Using r2SCAN in VASP, we calculate the formation energy of 12 crystals that contain indium one by one until a value of -0.3641 eV/atom, within 0.0800 eV/atom, is found. The table below lists the mean nearest-neighbour distance of the candidates, as obtained in earlier calculations.

```
candidate	structure	mean nearest-neighbour distance (Å)
MgZnGa2In2O8	Pm	1.98
Y2ScInN4	R3m	2.35
AlGa2In2As3P2	Cm	2.44
Al2In4As3P3	Cm	2.48
AlGaIn3AsP4	Cm	2.43
Na2InPb	F-43m	3.28
InTe	NiAs type	3.13
Sc4AlInN6	C2/m	2.17
Ga2InSb2As	Imm2	2.56
In5Ni2Ag2Bi	P3m1	2.77
AlGaInSb2As	Pm	2.59
InBO3	R-3c	1.54
```

Earlier results for crystals that contain indium show that those with a larger mean nearest-neighbour distance mostly have a higher formation energy. This tendency guides the choice among the candidates.

The first candidate is AlGaInSb2As, with a formation energy of -0.2757 eV/atom. This is too high, so a crystal with a smaller mean nearest-neighbour distance comes next: Ga2InSb2As, whose mean nearest-neighbour distance is 2.56 Å. It gives -0.2893 eV/atom. This crystal is therefore the one that was sought, and the search ends after two runs.